### Picking one of the crystals that contain carbon by its elastic constant C44

Out of 8 crystals that contain carbon, we wanted the one whose elastic constant C44 is 141.7 GPa, give or take 5.0 GPa. Each candidate was calculated in turn with PET-MAD-S 1.6, using UPET. Earlier calculations give the formation energy for every candidate, listed here:

| candidate | structure | formation energy (eV/atom) |
|---|---|---|
| GePb5C2 | R3m | 0.79 |
| Nb3Al2WC2 | P3m1 | -0.47 |
| WSiC2 | P6_3mc | 0.23 |
| Hf4SiC3 | P6_3/mmc | -1.02 |
| TiNbCN | P3m1 | -0.91 |
| Si3Sn4C | P3m1 | 0.66 |
| TiNbC2 | P4/mmm | -0.90 |
| Ti2Al3C4 | P6_3/mmc | -0.56 |

A helpful pattern from earlier work on crystals that contain carbon is that those with a higher formation energy mostly have a lower elastic constant C44. We can use that to decide which candidate to try. For the first run I took GePb5C2, and the result is 1.0 GPa. That is too low, so the next candidate should have a lower formation energy: TiNbC2, with a formation energy of -0.90 eV/atom. It gives 145.0 GPa. This crystal is the answer, since its result is within the tolerance of the target.